# Finding the biaxial strain in the (001) plane that gives ZrTiSn2O6 (Amm2) a wanted volume per atom

Question: what biaxial strain in the (001) plane gives ZrTiSn2O6 (Amm2) a volume per atom of 14.646 Å³, within 0.020 Å³? Runs at several settings with SevenNet-0 in SevenNet 0.13.0 answer it. The calculations are limited to -1.5, -0.75, 0, +0.75 and +1.5 %, and no other settings are possible.

At -1.5 % the result is 14.219 Å³.
The value so far is too low. Since stretching a crystal usually gives it more volume, the next setting should lie on the side that corrects this, so the next run uses -0.75 %. It gives 14.320 Å³.
Drawing a straight line through the last two points puts the target near +1.67 %. We run at +1.5 %, the closest setting, and get 14.646 Å³.
With this, the target 14.646 Å³ is met within the tolerance. The search is complete.